**Locating the share of Cs replaced by Rb at which CsI (CsCl type) attains a given lattice parameter a**

The aim was to find the share of Cs replaced by Rb for which CsI (CsCl type) has a lattice parameter a of 4.5111 Å, to a tolerance of 0.0090 Å. Calculations were carried out with r2SCAN+D3(BJ) in VASP 6.6.1. Runs are available at 0, 33.3, 66.7 and 100 % and at no other settings.

At 0 %, the initial run gave a value of 4.5671 Å. An extreme setting was used for the first run, and its value exceeded the target. The remaining candidates therefore all lay to one side of it. Moving to 33.3 % gave 4.5122 Å. The result is within the tolerance, and no further runs were needed. In total the search took two runs.